## Tuning the density of states near the Fermi level of NaY2ScS4 (C2/m) by thickness of a film with (010) faces

Runs with r2SCAN in the unnamed code search for the thickness of a film with (010) faces that brings the density of states near the Fermi level of NaY2ScS4 (C2/m) to 0.422 states/eV per atom, within 0.004 states/eV per atom. Geometries were taken from PBE relaxations done before these calculations. Runs are possible only at 3.9, 5.8, 7.7 and 9.7 Å.

The first run, at 3.9 Å, gives 0.531 states/eV per atom.

Already at an end of the range, the first run gave a value that is too high. That leaves settings on one side only. Next is 7.7 Å, which gives 0.422 states/eV per atom. Close enough to 0.422 states/eV per atom. The search stops after two runs.